### Locating the biaxial strain in the (001) plane that yields a desired band gap for ScPO4 (I4_1/amd)

For ScPO4 (I4_1/amd), we vary the biaxial strain in the (001) plane until the band gap matches 4.718 eV to within 0.005 eV, calculated with PBEsol in VASP. Calculations are available only at -1, -0.5, 0, +0.5 and +1 %.

We start at −0.5 % and obtain 4.702 eV.

The value is too low. To learn which way to move, a second run at 0 % is made, giving 4.682 eV.

A linear estimate from the last two points places the target near −0.90 %. We run the closest setting, −1 %, and obtain 4.721 eV.

The search is complete after three runs, since this value matches the target within the tolerance.